**Matching a required formation energy within crystals that contain vanadium**

We search 11 crystals that contain vanadium for a formation energy of −0.5564 eV/atom within 0.1000 eV/atom, running PBEsol in VASP on one candidate after another. Earlier calculations give the mean nearest-neighbour distance of each candidate, as listed below.

| candidate | mean nearest-neighbour distance (Å) |
|---|---|
| VNiCu (Imm2) | 2.4845 |
| V3As2Se3 (P-62m) | 2.4830 |
| Hf2VC3 (I4/mmm) | 2.1488 |
| V2Se5 (Pbam) | 2.3476 |
| TaVSb2O10 (Cm) | 1.8676 |
| ErYV2O8 (I-4) | 1.8284 |
| ZrV2B6 (R-3m) | 1.9461 |
| TiVC2 (R-3m) | 2.0881 |
| LaVO4 (I4_1/amd) | 1.8373 |
| Hf3VC4 (Pm-3m) | 2.2530 |
| TaVN (P3m1) | 2.0514 |

Within crystals that contain vanadium, a larger mean nearest-neighbour distance mostly means a higher formation energy, as earlier results show. This trend steers the selection.

We start with ErYV2O8, which gives −3.0382 eV/atom.

Below target. Next comes VNiCu, with a larger mean nearest-neighbour distance (2.4845 Å), and the result is −0.0937 eV/atom.

The straight line through the two latest results hits the target near a mean nearest-neighbour distance of 2.3814 Å. V2Se5, at 2.3476 Å, is the nearest remaining choice and returns −0.3213 eV/atom.

Fitting a straight line to the last two points gives a mean nearest-neighbour distance of roughly 2.2062 Å. Of the remaining crystals, Hf3VC4 comes closest at 2.2530 Å. It yields −0.7793 eV/atom.

After four runs, the search stops with no hit. The rule that guides it points to a mean nearest-neighbour distance from 2.2530 Å to 2.3476 Å, and the remaining candidates all lie outside that window. Hf3VC4 comes closest, with −0.7793 eV/atom.